### Setting the minimum direct gap of HfSnO4 (P-4m2) by adjusting the pressure

Using HSE06 in VASP 6.6.1, we look for the pressure that brings the minimum direct gap of HfSnO4 (P-4m2) to 3.732 eV, within 0.030 eV. Before these calculations, all structures had been relaxed using PBEsol. Only the settings 0, 5, 10, 15 and 20 GPa are available for runs.

We start at 15 GPa, which gives 4.014 eV. That is too high, and a single run does not show which way to go, so a second run is made at 20 GPa. It gives 4.129 eV. A linear estimate from the last two runs gives about 2.7 GPa. The nearest setting we can use is 5 GPa, and it yields 3.739 eV. The result lies within the tolerance, which ends the search after three runs.